## Finding a crystal with the wanted maximum atomic orbital moment among crystals of space group P4/nmm

Using PBEsol+SOC in VASP, we go through 8 crystals of space group P4/nmm one by one, looking for a maximum atomic orbital moment of 0.016 μB within 0.002 μB. We took structures that had already been relaxed with PBEsol.

The table below lists the maximum atomic spin moment for each candidate, taken from earlier calculations.

| candidate | max. spin moment of an atom (μB) |
|---|---|
| FeCoPtMo | 2.61 |
| CsMnSb | 3.75 |
| RbMnP | 1.66 |
| LaMnPO | 1.27 |
| CsFeSb | 2.22 |
| CsVSb | 0.67 |
| MnAlGe | 1.79 |
| Gd2BiN | 6.78 |

Past results for crystals of space group P4/nmm point the way: a larger maximum atomic spin moment has mostly come with a larger maximum atomic orbital moment, and the choice follows from that.

We start with MnAlGe, which gives a maximum atomic orbital moment of 0.020 μB. Being too high, this points towards a smaller maximum atomic spin moment. The candidate RbMnP, with a maximum atomic spin moment of 1.66 μB, gives 0.028 μB. The step to RbMnP went against expectations and away from the target. The maximum atomic spin moment alone does not decide the outcome, and we continue from here. Being too high, this points towards a smaller maximum atomic spin moment. The candidate CsVSb, with a maximum atomic spin moment of 0.67 μB, gives 0.014 μB. That fits the target of 0.016 μB, so this crystal is the answer.